Our goal is a density of 5.871 g/cm³ for AlSb (R-3m), within 0.030 g/cm³, and the setting we can change is the pressure. We find it by running r2SCAN calculations in GPAW. It helps to know from the start that runs are possible only at 0, 2, 4 and 6 GPa and at no setting in between.

As a starting point we choose 0 GPa, and the calculation gives 5.480 g/cm³. The value so far is too low. We know that pressure raises the density, so the next setting should lie on the side this points to. We try 4 GPa, which gives 5.818 g/cm³.

The last step went the right way but not far enough, so the next run is at 6 GPa, further on. It gives 5.963 g/cm³. The search ends without a matching setting. The target of 5.871 g/cm³ lies between the results for 4 GPa and 6 GPa, which are neighbouring settings, but neither result is within the tolerance. The closer of the two is 4 GPa, with 5.818 g/cm³. A straight line between the two results would reach the target at about 4.7 GPa.